At what pressure does the band gap of InBiTeS2 (Imm2) come to 0.3 eV (within 0.1 eV)? To find out, we ran LDA calculations in CP2K. All geometries were relaxed with PBE beforehand. The available settings are 0, 1, 2 and 4 GPa, and no others can be run.

The first result, at 0 GPa, is 1.1 eV. The first run already used the setting at one end of the range, and the result came out too high. That leaves only the settings on one side, so the next run uses 2 GPa, which gives 0.6 eV. The last two runs, joined by a straight line, point to about 3.2 GPa. So we take 4 GPa, the closest available setting, which gives 0.3 eV. This falls inside the tolerance, so the search is finished.